The question here is simple: which share of Ge replaced by Zr gives HfSi2Ge3N8 (Pm) a volume per atom of 12.5 Å³, to within 0.1 Å³? We answer it step by step with PET-OMat-S+D3(BJ) calculations in UPET 0.3.1. Runs are possible at 0, 33.3, 66.7 and 100 %, and at no other settings in between or beyond these.

Our first calculation is at 33.3 %. The result is 13.1 Å³.
This is above the target. To see which way to move, we need a second run, so we try 66.7 % and get 13.9 Å³.
A straight line through the last two runs reaches the target at about 8 %. The nearest setting available is 0 %, which gives 12.5 Å³.
That is close enough to the target of 12.5 Å³, and we can stop.